Among 9 films that contain silicon, the one sought has an ionisation energy of 5.58 eV, allowing 0.20 eV. Its ionisation energy is obtained candidate by candidate with optB88-vdW in SIESTA. All structures were first relaxed with PBE.

Earlier calculations give the band gap of each candidate, as listed below.

```json
[
  {"candidate": "ZrSiC2(11-20)", "crystal structure": "P6_3mc", "film": "8.3 Å", "band gap (eV)": 1.0},
  {"candidate": "Si5Ge(11-20)", "crystal structure": "P3m1", "film": "5.9 Å, H-capped", "band gap (eV)": 1.6},
  {"candidate": "Si2CN4(100)", "crystal structure": "Aea2", "film": "11.1 Å", "band gap (eV)": 3.7},
  {"candidate": "ZnSiN2(11-20)", "crystal structure": "R3m", "film": "9.2 Å", "band gap (eV)": 1.2},
  {"candidate": "MgSiN2(010)", "crystal structure": "Pna2_1", "film": "6.5 Å", "band gap (eV)": 2.7},
  {"candidate": "SiGe5(010)", "crystal structure": "Imm2", "film": "12.1 Å, H-capped", "band gap (eV)": 0.7},
  {"candidate": "TiPtSi(110)", "crystal structure": "half-Heusler", "film": "10.4 Å", "band gap (eV)": 0.2},
  {"candidate": "SiGeO4(100)", "crystal structure": "Cmmm", "film": "6.1 Å", "band gap (eV)": 2.9},
  {"candidate": "SiO2(110)", "crystal structure": "I-4", "film": "12.5 Å", "band gap (eV)": 3.8}
]
```

Within films that contain silicon, earlier results link a larger band gap to a higher ionisation energy in most cases, which guides the choice of candidates.

The search opens with SiO2(110), whose ionisation energy comes out as 8.29 eV. Since the result exceeds the target, Si5Ge(11-20) follows, its band gap being smaller at 1.6 eV. The result is 5.04 eV. The value is below the target. A candidate with a larger band gap, MgSiN2(010) at 2.7 eV, gives 5.50 eV. That value meets the target of 5.58 eV, so this crystal is the one looked for.